I searched for the pressure that gives Ga2B2AsN3 (Pmm2) an effective electron mass of 0.32 mₑ, accepting a deviation of 0.01 mₑ. All runs used r2SCAN+rVV10 with the unnamed plane-wave code. Runs are possible at 0, 1, 2, 3 and 4 GPa and at no other settings.

At 0 GPa, the calculation gives 0.36 mₑ. With the first run at the end of the available range giving a value that is too high, all remaining settings lie on one side of it. Of these, 1 GPa is tried next and gives 0.32 mₑ. This lies within the tolerance, so the search ends here.